This search determines the biaxial strain in the (001) plane that brings the minimum direct gap of PaYO4 (I4_1/amd) to 2.87 eV, within 0.03 eV. Calculations use r2SCAN and are performed in the unnamed code. Runs are available only at the following settings: 0, +1.5, +3 and +4.5 %.

At 0 %, the calculated value is 3.39 eV.

Run 1 was made at an extreme setting, and its result was too high. The search therefore continues on one side only, with +1.5 %. Result: 3.23 eV.

A straight line through the two most recent results crosses the target at approximately +4.9 %. Calculated at +4.5 %: 2.89 eV.

This meets the target within the tolerance, which concludes the search.